**Screening crystals that contain tellurium for mean nearest-neighbour distance**

Calculations with OFR2 in VASP 6.6.1 determine the mean nearest-neighbour distance of 15 crystals that contain tellurium, one at a time, until one comes to 2.44 Å, within 0.03 Å. The table lists the known mean atomic mass of every candidate.

```
candidate            mean atomic mass (u)
YTe (WC type)                      108.25
NiTeSe (P3m1)                       88.42
Ag2HgSiTe4 (I-42m)                 119.35
Cd4TeSeS2 (Cm)                      90.04
BiTe (P6_3/mmc)                    168.29
CdAu2GeTe4 (I-42m)                 136.17
BeTe (zinc blende)                  68.31
TeO3 (R-3c)                         43.90
MgCdTeS (Cm)                        74.09
HfTe (NiAs type)                   153.05
MgCdTe2 (Cm)                        97.98
CuAgHgSnTe4 (C2)                   125.14
PdTeSe (P3m1)                      104.33
Mg2Zn2CdTe5 (I-4m2)                 92.98
LuTe (WC type)                     151.28
```

Among crystals that contain tellurium, a higher mean atomic mass has mostly gone with a larger mean nearest-neighbour distance in earlier results. The search uses this to pick the next candidate.

A first calculation for LuTe yields 3.02 Å. With the value too high, the next candidate is NiTeSe, with a lower mean atomic mass (88.42 u). It yields 2.46 Å. The search ends with this crystal, which meets the target of 2.44 Å after two runs.